Among 8 crystals of space group P1 that contain nitrogen, I'm looking for one whose effective hole mass comes to 0.6 mₑ, within 0.1 mₑ. Method: PBEsol in VASP 6.6.1, one candidate per run. We already have the band gap for all candidates from earlier calculations:

```json
[
  {"candidate": "Sc3Al2InN6", "band gap (eV)": 1.3},
  {"candidate": "YAl2Ga2InN6", "band gap (eV)": 1.9},
  {"candidate": "Mg4Hf2SiGeN8", "band gap (eV)": 2.7},
  {"candidate": "YSc2AlN4", "band gap (eV)": 0.5},
  {"candidate": "YSc2GaN4", "band gap (eV)": 0.6},
  {"candidate": "Li4GeSn3N4O4", "band gap (eV)": 1.8},
  {"candidate": "ScAl3B2N6", "band gap (eV)": 2.6},
  {"candidate": "YSc2InN4", "band gap (eV)": 0.7}
]
```

Earlier results for crystals of space group P1 that contain nitrogen show that those with a larger band gap mostly have a larger effective hole mass as well. That guides which candidate to try. The first run is for YSc2InN4: 0.4 mₑ. The result is below the target, so the next candidate should have a larger band gap. Sc3Al2InN6 has 1.3 eV and comes out at 0.5 mₑ. So this crystal is the one, and no further candidates need checking.